Which of 15 films that contain yttrium has a minimum direct gap of 2.21 eV, within 0.20 eV? Candidates are run in turn with PBEsol in GPAW.

Earlier calculations give the following values of mean nearest-neighbour distance for the candidates.

<table>
<tr><th>candidate</th><th>crystal structure</th><th>film</th><th>mean nearest-neighbour distance (Å)</th></tr>
<tr><td>RbYCdAs2(010)</td><td>Cmc2_1</td><td>7.5 Å</td><td>2.759</td></tr>
<tr><td>YVO4(110)</td><td>I4_1/amd</td><td>10.1 Å</td><td>1.799</td></tr>
<tr><td>Y2SeC(11-20)</td><td>–</td><td>7 Å, Se at the surface</td><td>2.424</td></tr>
<tr><td>YTaO4(010)</td><td>P2/c</td><td>10.8 Å</td><td>1.958</td></tr>
<tr><td>YAgTe2(100)</td><td>P-42_1m</td><td>17.3 Å</td><td>2.828</td></tr>
<tr><td>LiYSi(10-10)</td><td>P-62m</td><td>6.0 Å</td><td>2.704</td></tr>
<tr><td>Y2O3(0001)</td><td>R-3c</td><td>5.0 Å</td><td>2.091</td></tr>
<tr><td>LuYO3(11-20)</td><td>P6_3/mmc</td><td>5.5 Å</td><td>2.122</td></tr>
<tr><td>NaYSO(11-20)</td><td>P3m1</td><td>6.4 Å</td><td>2.183</td></tr>
<tr><td>Y2Si2O7(110)</td><td>C2/m</td><td>10.7 Å</td><td>1.744</td></tr>
<tr><td>YIn2N3(010)</td><td>Immm</td><td>9.6 Å</td><td>2.309</td></tr>
<tr><td>YCuTe2(11-20)</td><td>P3m1</td><td>6.4 Å</td><td>2.646</td></tr>
<tr><td>YOF(0001)</td><td>R-3m</td><td>6.3 Å</td><td>2.267</td></tr>
<tr><td>Y2HfO5(001)</td><td>Cmcm</td><td>5.4 Å</td><td>2.065</td></tr>
<tr><td>CsYHgSe3(110)</td><td>Cmcm</td><td>12.2 Å</td><td>2.794</td></tr>
</table>

Earlier results for films that contain yttrium show that those with a larger mean nearest-neighbour distance mostly have a smaller minimum direct gap. This guides the choice of candidates.

1. CsYHgSe3(110) is calculated first and gives 1.98 eV.
2. Since the result is below target, RbYCdAs2(010) is chosen for its smaller mean nearest-neighbour distance of 2.759 Å. It gives 0.49 eV.
3. The value for RbYCdAs2(010) went the wrong way, which shows that mean nearest-neighbour distance is not all that counts. The search proceeds. Since the result is below target, YIn2N3(010) is chosen for its smaller mean nearest-neighbour distance of 2.309 Å. It gives 0.46 eV.
4. The result for YIn2N3(010) moved away from the target, against the rule of thumb. Mean nearest-neighbour distance is therefore not the only factor. The search continues. Since the result is below target, YTaO4(010) is chosen for its smaller mean nearest-neighbour distance of 1.958 Å. It gives 4.19 eV.
5. By a linear estimate the target corresponds to a mean nearest-neighbour distance of about 2.144 Å. The nearest remaining candidate, LuYO3(11-20) (2.122 Å), gives 2.29 eV.

This is the crystal that was looked for, and the search ends.